This section asks which biaxial strain in the (0001) plane gives Mn6Fe3Si2Ge (P-3m1) a maximum atomic spin moment of 2.080 μB, within 0.004 μB. Each run is a WC calculation in SIESTA. The structures used here come from a prior relaxation with PBEsol. The choice is restricted to the settings -2.25, -1.5, -0.75 and 0 %, since runs are possible at these values only.

We start at 0 %, which gives 2.110 μB. With the first run already at an end of the range and its value too high, there was just one direction left to go. Moving that way to −1.5 % gave 2.051 μB. A straight line through the last two runs reaches the target at about −0.76 %. The nearest available setting is −0.75 %, which gives 2.081 μB. The result falls within the tolerance, which completes the search in three runs.